# Matching a wanted volume per atom across crystals that contain magnesium

Among 14 crystals that contain magnesium, the aim is to find a crystal with a volume per atom of 32.9 Å³, within 0.8 Å³. Each candidate is calculated in turn, using PET-MAD-S 1.6 in UPET 0.3.1.

Each candidate's mean atomic mass is already known and serves as a guide. The values are listed below.

\begin{tabular}{lrr}
\hline
candidate & structure & mean atomic mass (u) \\
\hline
MgZn4O5 & I-4m2 & 37 \\
SrMgF4 & Pmn2\_1 & 31 \\
MgCdHg2Se4 & Pmm2 & 107 \\
Mg2Zn3O5 & I-4m2 & 32 \\
MgZrN2 & P3m1 & 36 \\
MgCd2SeS2 & Imm2 & 65 \\
Ba2MgInSiGe & Cm & 86 \\
Mg6Se5S & Cm & 48 \\
Ca2MgZnPd & Imm2 & 55 \\
MgHgTe2 & Fd-3m & 120 \\
BaMg2Sb2 & P-3m1 & 86 \\
Ba3Mg2Zr3Sb10 & Amm2 & 108 \\
Mg2ZnSeS2 & Cm & 43 \\
MgZnTeSe & P3m1 & 74 \\
\hline
\end{tabular}

Earlier results for crystals that contain magnesium indicate that a higher mean atomic mass mostly goes with a larger volume per atom, and the workflow uses this to choose among the candidates.

Beginning with MgCd2SeS2, the workflow obtains a volume per atom of 25.5 Å³. The result falls short of the target, so the search moves to BaMg2Sb2, whose mean atomic mass of 86 u is higher. It gives 32.5 Å³. This crystal satisfies the target within the tolerance, which ends the search after two runs.